**Finding a crystal with a given minimum direct gap among crystals of space group C2/m that contain nitrogen**

Using PBE in CP2K, we look through 9 crystals of space group C2/m that contain nitrogen one by one for a minimum direct gap of 0.72 eV, within 0.05 eV. Structures were not relaxed in these runs but taken from a prior relaxation with r2SCAN. Below, each candidate is listed with its known mean atomic mass.

| candidate | mean atomic mass (u) |
|---|---|
| AlGa2N3 | 34.7 |
| Sc2AlN3 | 26.5 |
| Y3Ga4N7 | 46.0 |
| AlIn2N3 | 49.8 |
| Y3In4N7 | 58.9 |
| Sc3AlN4 | 27.2 |
| Sc3GaN4 | 32.6 |
| Sc3InN4 | 38.2 |
| YSc2In3N6 | 50.6 |

For crystals of space group C2/m that contain nitrogen, previous results suggest that the minimum direct gap is usually larger when the mean atomic mass is higher. This steers the search. A first calculation, for Y3In4N7, yields a minimum direct gap of 1.28 eV. Since the value is too high, a crystal with a lower mean atomic mass comes next. That is AlIn2N3, at 49.8 u, and it yields 1.16 eV. Too high, then, so we look for a lower mean atomic mass and pick Sc3InN4 (38.2 u). The result is 0.72 eV. This is the crystal we were looking for, so the search ends here.